### Finding the strain along [001] under uniaxial stress that gives W2Mo2SeS7 (Cm) a chosen mean nearest-neighbour distance

The mean nearest-neighbour distance of W2Mo2SeS7 (Cm) is to reach 2.4143 Å within 0.0004 Å. The strain along [001] under uniaxial stress needed is found by calculations with PBE+D3(BJ) in GPAW. Only the settings -1, -0.5, 0, +0.5 and +1 % are available for runs.

First run at 0 % gives 2.4110 Å. As stretching a crystal usually moves its atoms apart, a value that is too low points to +1 %. That run gives 2.4143 Å. The search is complete after two runs, as this result lies within tolerance.